## Screening crystals that contain arsenic by minimum direct gap

Which of these 13 crystals that contain arsenic reaches a minimum direct gap of 0.89 eV, within 0.04 eV? We find out by running AM05 in VASP on one candidate after another. We start from the known mean atomic mass of each candidate:

```
candidate,structure,mean atomic mass (u)
SnAsO3,Fm-3m,48
PbAsO3,Fm-3m,66
Al4CdAs4S,R3m,55
Al2Ga2InAs5,Imm2,68
Al2AsP,P-4m2,40
Mg3As2,P-3m1,45
GaAs,zinc blende,72
Li4AsH,I4_1/a,17
Al2GaSb2As,P3m1,74
CaSiAs2,I-42d,55
Al3AsP2,P3m1,36
MgSiAs2,I-42d,51
AlGa2As3,I-4m2,65
```

Among crystals that contain arsenic, a higher mean atomic mass mostly goes with a smaller minimum direct gap, according to earlier results. That helps us pick the next candidate.

Our first calculation, for Al3AsP2, gives 2.39 eV. That is too high, so next we take a crystal with a higher mean atomic mass: Al2GaSb2As, whose mean atomic mass is 74 u. It gives 0.41 eV. By a linear estimate, the target should sit at a mean atomic mass near 65 u. So we try AlGa2As3, whose mean atomic mass of 65 u is closest, and obtain 0.86 eV. This is the crystal we were looking for, found after three runs.